Calculations with r2SCAN+rVV10 in the unnamed plane-wave code are used to identify which of 9 crystals that contain germanium has a density of states near the Fermi level of 0.22 states/eV per atom, within 0.01 states/eV per atom. The candidates are treated one at a time. The calculations were performed on structures relaxed beforehand with PBEsol.

Prior to the search, the mean atomic mass of each candidate is known. These values are given below.

```
candidate         mean atomic mass (u)
Ni3PtGe4 (Pm)                    82.71
Ti2Pt2Si3Ge (Pm)                 80.35
Co2Pt2Si3Ge (Pm)                 83.11
CoNiSiGe (P2_1)                  54.59
Ge3Sn4Pb (Pm)                   112.49
CoNiRuGe6 (Imm2)                 72.72
GeSnPb3C3 (P3m1)                106.12
Ni2SiGe (P2_1)                   54.53
Co4Si3Ge (Pm)                    49.08
```

Earlier results for crystals that contain germanium show that those with a higher mean atomic mass mostly have a lower density of states near the Fermi level. This guides the choice of candidates.

1. The search begins with Co2Pt2Si3Ge, which gives 0.20 states/eV per atom.
2. As the value falls short of the target, the next candidate is chosen with a lower mean atomic mass. This is Ti2Pt2Si3Ge (80.35 u), which yields 0.56 states/eV per atom.
3. Since the value is too high, a candidate with a higher mean atomic mass follows, namely Ni3PtGe4 with 82.71 u. The calculation gives 0.31 states/eV per atom.

The search ends here without a match. Taken together with the guiding rule, the results so far place the mean atomic mass of the wanted crystal between 82.71 u and 83.11 u, yet none of the untried candidates falls in this interval. The closest result, obtained after three runs, was that of Co2Pt2Si3Ge, at 0.20 states/eV per atom.